We look for a crystal with a maximum gap near the Fermi level of 3.5 eV, within 0.2 eV. There are 14 boron-doped crystals to choose from. Each candidate is calculated on its own, with PBE in the unnamed plane-wave code. Earlier calculations give the distance to the site's neighbours of each candidate. The table lists them.

| candidate | crystal structure | defect | mean distance to neighbours (Å) |
|---|---|---|---|
| SiGe2Sn3C6 | Cm | B-doped, cell of 36 atoms | 1.83 |
| SiO2 | P4_2/mnm | B-doped, cell of 24 atoms | 1.94 |
| Mg2SiSnO6 | R3 | B-doped, cell of 40 atoms | 2.22 |
| SiGe | P2_1 | B-doped, cell of 32 atoms | 2.12 |
| SiSn | R3m | B-doped, cell of 30 atoms | 2.33 |
| Si2GeO6 | C2 | B-doped, cell of 36 atoms | 1.48 |
| SiC | R3m | B-doped, cell of 40 atoms | 1.77 |
| Ge3C5 | P-43m | B-doped, cell of 64 atoms | 1.74 |
| HfZn2SnO6 | R3 | B-doped, cell of 40 atoms | 1.42 |
| Si3Se2O4 | C2 | B-doped, cell of 27 atoms | 1.42 |
| ZnSb2O4 | P4_2/mbc | B-doped, cell of 28 atoms | 2.01 |
| BeF2 | P3_121 | B-doped, cell of 27 atoms | 1.43 |
| SiGeO4 | Cmmm | B-doped, cell of 48 atoms | 1.99 |
| SnC | P6_3mc | B-doped, cell of 36 atoms | 2.23 |

For boron-doped crystals, earlier results show that a larger distance to the site's neighbours mostly goes with a smaller maximum gap near the Fermi level. We use this to pick the next candidate.

The search begins with B-doped BeF2, which gives 7.8 eV.

The value is above the target. So the next crystal should have a larger distance to the site's neighbours. B-doped SiGe has 2.12 Å, and it gives 0.4 eV.

We draw a straight line through the last two results. It points to a distance to the site's neighbours of about 1.83 Å. The closest remaining crystal is B-doped SiGe2Sn3C6 (1.83 Å). Its result is 1.1 eV.

This is too low. So we pick a crystal with a smaller distance to the site's neighbours: B-doped Si2GeO6, with 1.48 Å. It gives 4.2 eV.

The result is too high. Next comes a crystal with a larger distance to the site's neighbours. We take B-doped Ge3C5 (1.74 Å) and get 1.2 eV.

We made five runs toward the target of 3.5 eV. None of them found the wanted crystal. By the search rule and these results, its distance to the site's neighbours should be between 1.48 Å and 1.74 Å. There is no untried candidate in this range. The closest was B-doped Si2GeO6, with 4.2 eV.